# Tuning the mean nearest-neighbour distance of Bi2Sb2Te3S3 (Cm) by share of Te replaced by Se

The share of Te replaced by Se at which Bi2Sb2Te3S3 (Cm) has a mean nearest-neighbour distance of 2.8432 Å (tolerance 0.0040 Å) is determined from a series of rev-vdW-DF2 calculations with Quantum ESPRESSO. Calculations are available only at 0, 16.7, 66.7, 83.3 and 100 %.

Run 1: 83.3 %, result 2.8331 Å. Below target, direction unknown. A second run at 16.7 % gives 2.9131 Å. The target lies between the results at 16.7 % and 83.3 %, so the next run is at 66.7 %, between the two. It gives 2.8420 Å. The deviation from the target 2.8432 Å is within the tolerance, so the search stops here. The setting for exactly 2.8432 Å, interpolated from the runs, is about 65.9 %.